A target substitution energy among germanium-doped crystals

Among 14 germanium-doped crystals, we look for a substitution energy of 1.006 eV within 0.100 eV, computing each candidate with r2SCAN in the unnamed plane-wave code.

Before the search starts, we list the distance to the site's neighbours of each candidate from earlier calculations.

```
candidate    crystal structure                      defect  mean distance to neighbours (Å)
Mn3SnC                   Pm-3m  Ge-doped, cell of 40 atoms                           2.3163
InGaZnO4                   R3m  Ge-doped, cell of 28 atoms                           1.8722
LaPt3Si                   P4mm  Ge-doped, cell of 30 atoms                           2.4520
Mg2InAgTe4               I-42m  Ge-doped, cell of 32 atoms                           2.7602
AlGa3O6                     R3  Ge-doped, cell of 40 atoms                           2.0533
Co                         hcp  Ge-doped, cell of 36 atoms                           2.5108
ZnSe                  wurtzite  Ge-doped, cell of 36 atoms                           2.6800
TiAl2                 I4_1/amd  Ge-doped, cell of 24 atoms                           2.8335
AlGaO3                     R32  Ge-doped, cell of 40 atoms                           2.0442
NiSi                     P2_13  Ge-doped, cell of 32 atoms                           2.4526
Ti5Ga4                P6_3/mcm  Ge-doped, cell of 36 atoms                           2.6868
AuSnSb                   P2_13  Ge-doped, cell of 24 atoms                           2.6719
Ca3Zn2Cu2P4              P-3m1  Ge-doped, cell of 33 atoms                           2.3797
Nb3Sb                    Pm-3n  Ge-doped, cell of 32 atoms                           2.8979
```

Among germanium-doped crystals, a larger distance to the site's neighbours has mostly gone together with a lower substitution energy in earlier results, and the search makes use of this.

We begin with Ge-doped NiSi and find 0.724 eV. The result lies below the target. We move to a smaller distance to the site's neighbours and choose Ge-doped Ca3Zn2Cu2P4 (2.3797 Å), which yields 1.495 eV. A straight line through the last two results puts the target at a distance to the site's neighbours of about 2.4259 Å. Among the remaining candidates Ge-doped LaPt3Si comes nearest (2.4520 Å), and it gives 0.801 eV. The search ends here without a match. The results so far and the search rule place the wanted distance to the site's neighbours between 2.3797 Å and 2.4520 Å, but none of the untried candidates falls in that range. The closest value comes from Ge-doped LaPt3Si, at 0.801 eV.